# Finding a target formation energy among crystals of three elements

Among 11 crystals of three elements, one with a formation energy of −0.5916 eV/atom (tolerance 0.0500 eV/atom) is wanted. Candidates are calculated singly with LDA in VASP 6.6.1. Known values of mean nearest-neighbour distance from earlier calculations are collected here for all candidates.

| candidate | structure | mean nearest-neighbour distance (Å) |
|---|---|---|
| PbSnS2 | R3m | 2.6317 |
| Si2GeN4 | Pm | 1.7407 |
| CoSnPb | Ima2 | 2.7041 |
| Hf3Ag3Sn2 | P4mm | 2.8752 |
| Ga3InSb4 | R3m | 2.6420 |
| ZrMo4N5 | Immm | 2.1153 |
| SrTiO3 | I4/mcm | 2.0676 |
| Cu2PdSn | P-6m2 | 2.4510 |
| WMoS4 | P-6m2 | 2.3865 |
| AlIn6P7 | I-4m2 | 2.4914 |
| ScIrAs | P-62m | 2.5668 |

Earlier results for crystals of three elements show that those with a larger mean nearest-neighbour distance mostly have a higher formation energy. This guides the choice of the next candidate.

1. The first candidate is ScIrAs, with a formation energy of −1.0391 eV/atom.
2. Below the target, so the search turns to a larger mean nearest-neighbour distance. CoSnPb, at 2.7041 Å, yields 0.0480 eV/atom.
3. The last two results, on a straight line, reach the target at a mean nearest-neighbour distance of about 2.6233 Å. We take PbSnS2 (2.6317 Å), the nearest remaining, and get −0.3468 eV/atom.

No untried candidate has a mean nearest-neighbour distance between 2.5668 Å and 2.6317 Å, which is where the results and the search rule place the wanted crystal. The search therefore stops after three runs. Of all results, the one for PbSnS2 came closest, at −0.3468 eV/atom.